At which strain along a shortest lattice vector under uniaxial stress does the mean nearest-neighbour distance of Ga6Te3Se2S (single layer) come to 2.518 Å, within 0.001 Å? I answered this with calculations using PBE in the unnamed code. Only 0, +1.5, +3 and +6 % can be used as settings.

At 0 %, the first calculation yields 2.515 Å. At this point the result was too low. It is known that stretching a crystal usually moves its atoms apart, so the next run used +3 % and gave 2.521 Å. A straight line through the last two runs reaches the target at about +1.5 %. The nearest available setting is +1.5 %, which gives 2.518 Å. The value is within the tolerance, so the search was complete after three runs.